The task is to find, among 14 crystals of space group C2/m, a crystal whose volume per atom is 8.403 Å³ to within 0.600 Å³. Each candidate is calculated in turn with PBEsol, using VASP 6.6.1.

The following table shows the known mean atomic mass of all candidates.

\begin{tabular}{lr}
\hline
candidate & mean atomic mass (u) \\
\hline
Ta3AlC4 & 77 \\
CdNi3O4 & 44 \\
Al6PdPt5 & 104 \\
ZrNbN2 & 53 \\
In2BiSbS4 & 86 \\
Ta2Nb4C3 & 86 \\
Li3ZnCo2O6 & 25 \\
Pb5Te2Se3 & 153 \\
La2LuAlO6 & 58 \\
GaPb & 138 \\
AlGaInN3 & 42 \\
Mg2Zn & 38 \\
NaLi2Y3S6 & 41 \\
SrHfFe4Ge4 & 78 \\
\hline
\end{tabular}

The choice of candidates is guided by earlier results for crystals of space group C2/m, in which a higher mean atomic mass mostly comes with a larger volume per atom.

1. Our first choice is CdNi3O4. Its volume per atom is 9.846 Å³.
2. Since we are above the target, the next candidate should have a lower mean atomic mass. We choose NaLi2Y3S6, whose mean atomic mass is 41 u, and get 20.497 Å³.
3. Against our expectation, the result for NaLi2Y3S6 moved away from the target, a reminder that the mean atomic mass is only a rough guide. The search continues. Because the value is above the target, we look for a lower mean atomic mass and take Li3ZnCo2O6 (25 u). Its result is 8.310 Å³.

This is close enough: Li3ZnCo2O6 gives 8.310 Å³, which meets the target of 8.403 Å³. In all, we needed three runs.